Among 13 films that contain oxygen, one is to be found whose ionisation energy equals 3.059 eV within a tolerance of 0.200 eV. The candidates are calculated one after another, with PBEsol in VASP. The table below lists the mean nearest-neighbour distance of the candidates, taken from earlier calculations.

| candidate | crystal structure | film | mean nearest-neighbour distance (Å) |
|---|---|---|---|
| LaVO4(110) | I4_1/amd | 5.3 Å | 1.821 |
| HfGeO4(010) | Cmmm | 6.6 Å | 1.904 |
| ScGa2InO6(10-10) | P-3m1 | 11.5 Å | 1.962 |
| TiO2(10-11) | P3_121 | 3.9 Å | 1.866 |
| GaSiO3(10-11) | P-31m | 10.1 Å | 1.767 |
| NaMoO2(11-20) | R-3m | 5.7 Å | 2.049 |
| MgZnCdO3(11-20) | P3m1 | 6.6 Å | 1.945 |
| MgO(110) | rock salt | 13.4 Å | 2.059 |
| Sc2O3(0001) | P-3m1 | 16.6 Å | 2.103 |
| BaO(001) | rock salt | 16.8 Å | 2.633 |
| GaBSO2(010) | Ima2 | 9.0 Å | 1.650 |
| ZnSnO3(001) | C2/m | 11.8 Å | 1.949 |
| Sr2MgWO6(100) | I4/m | 5.6 Å | 1.951 |

The selection is guided by earlier results for films that contain oxygen, in which a larger mean nearest-neighbour distance mostly accompanies a lower ionisation energy. The search is begun with HfGeO4(010), for which 7.536 eV is obtained. Since the result exceeds the target, the next candidate should have a larger mean nearest-neighbour distance. BaO(001) is chosen (2.633 Å), and 3.164 eV is obtained. This crystal meets the target within the tolerance, and no further candidates are examined after two runs.